### Matching a required volume per atom among crystals that contain sulfur

The search covers 12 crystals that contain sulfur for a volume per atom of 17.1 Å³ ± 0.4 Å³. Each candidate is calculated separately with PBEsol+D3 in GPAW.

Mean atomic mass is already known for each candidate:

```json
[
  {"candidate": "GaS", "structure": "R-3m", "mean atomic mass (u)": 51},
  {"candidate": "Ga4SeS3", "structure": "P3m1", "mean atomic mass (u)": 57},
  {"candidate": "InBiS3", "structure": "R3c", "mean atomic mass (u)": 84},
  {"candidate": "SnSeS", "structure": "P3m1", "mean atomic mass (u)": 77},
  {"candidate": "In2SeS", "structure": "R3m", "mean atomic mass (u)": 85},
  {"candidate": "GaInS2", "structure": "P-6m2", "mean atomic mass (u)": 62},
  {"candidate": "SnS2", "structure": "CdI2 type", "mean atomic mass (u)": 61},
  {"candidate": "Mg3ZnSe2S2", "structure": "Cmm2", "mean atomic mass (u)": 45},
  {"candidate": "GaS", "structure": "rock salt", "mean atomic mass (u)": 51},
  {"candidate": "Ga2SeS", "structure": "P6_3mc", "mean atomic mass (u)": 63},
  {"candidate": "GaIn5Se5S", "structure": "P3m1", "mean atomic mass (u)": 89},
  {"candidate": "MgS", "structure": "rock salt", "mean atomic mass (u)": 28}
]
```

Earlier results for crystals that contain sulfur show that those with a higher mean atomic mass mostly have a larger volume per atom. This guides the choice of the next candidate.

The first candidate is Ga2SeS, with a volume per atom of 22.4 Å³. To bring the value down, MgS (mean atomic mass 28 u, so lower) is tried: 17.1 Å³. The result lies within the tolerance, so the search stops at this crystal.